# Search over share of S replaced by Te for a target mean nearest-neighbour distance of ZnS (zinc blende)

The aim is a mean nearest-neighbour distance of 2.45 Å for ZnS (zinc blende), within 0.02 Å, and the share of S replaced by Te needed for it is determined by calculation (r2SCAN+rVV10, VASP). The choice of setting is confined to 0, 25, 50, 75 and 100 %, as runs cannot be performed anywhere else.

A first run was made at 0 %, giving 2.33 Å. Since the first run, at an extreme setting, gave a value that was too low, the settings on one side only are left. The next run is made with 25 %, giving 2.38 Å.

A linear estimate from the last two runs places the target near 60 %. The closest available setting is 50 %, where 2.44 Å was obtained. The value is accepted, since it falls within the tolerance of the target. The search ends after three runs.